**The biaxial strain in the (0001) plane at which Nb3AlC2 (P6_3/mmc) reaches a chosen strain normal to the plane**

At which biaxial strain in the (0001) plane does Nb3AlC2 (P6_3/mmc) have a strain normal to the plane of -1.491 %, within 0.300 %? To find out, we run CHGNet 0.3.0 calculations in the chgnet package at several settings. Calculations are available only at -2, -1, +1 and +2 %, so the answer has to be chosen from among these settings.

The first run, at -2 %, gives 2.448 %. As the value we have is too high, we use the fact that a crystal that is stretched in a plane usually gets thinner across it to decide where to go next. This points to -1 %, for which the calculation gives 1.226 %. Drawing a straight line through the last two results, we expect the target near +1.2 %. We therefore run at +1 %, the closest available setting, and obtain -1.309 %. That is close enough to the target, and the search is complete after three runs.